Calculations with r2SCAN in GPAW are used to answer one question: at which pressure does FeSi (P2_13) reach a volume per atom of 10.755 Å³, within 0.030 Å³? Only a fixed set of settings can be run: 0, 4, 8, 12 and 16 GPa.

Our first run is at 0 GPa. It yields 10.818 Å³. Here the result is too high. Since pressure lowers the volume per atom, we can tell where to look rather than guess. The next run uses 4 GPa, and it yields 10.645 Å³. No setting gives a result within the tolerance. The target, 10.755 Å³, lies between the results for the neighbours 0 GPa and 4 GPa. The closer of these is 0 GPa, at 10.818 Å³. If we interpolate linearly, the target would be reached at about 1.5 GPa.